## Finding a target band gap among crystals of three elements

Which of 15 crystals of three elements has a band gap of 3.5 eV, within 0.2 eV? We calculate the band gap with PBEsol in the unnamed code, one candidate at a time. The mean atomic mass of each candidate, known beforehand, appears below.

| candidate | mean atomic mass (u) |
|---|---|
| Ga3InC (Pm-3m) | 67 |
| AlBN2 (chalcopyrite) | 16 |
| RbVF3 (cubic perovskite) | 39 |
| BAsO4 (I-4) | 25 |
| CrPdO2 (R-3m) | 48 |
| Mn3GaN (Pm-3m) | 50 |
| Cr2CuTe4 (spinel) | 97 |
| Al7GaN8 (P3m1) | 23 |
| LaAlO3 (cubic perovskite) | 43 |
| KMnF3 (cubic perovskite) | 30 |
| CdIn2Se4 (P-42m) | 94 |
| In2Ge2O7 (C2/m) | 44 |
| ZrNBr (Pmmn) | 62 |
| KNbO3 (Amm2) | 36 |
| HfTiO4 (P2_12_12) | 48 |

In crystals of three elements, a higher mean atomic mass usually comes with a smaller band gap, according to earlier results. The search relies on this.

The first candidate is Mn3GaN, with a band gap of 0.0 eV.

The value is too low. Next comes Al7GaN8, with a lower mean atomic mass of 23 u, and it gives 3.8 eV.

By a straight line through the last two results, the target lies near a mean atomic mass of 25 u. Closest among those left is BAsO4 with 25 u, and it gives 4.6 eV.

The result for BAsO4 breaks the expected trend and moves away from the target, so more than the mean atomic mass counts. Since the value is too high, we choose LaAlO3, whose mean atomic mass is higher at 43 u. Its result is 3.4 eV.

The value falls within the tolerance, which makes this the crystal the search looks for.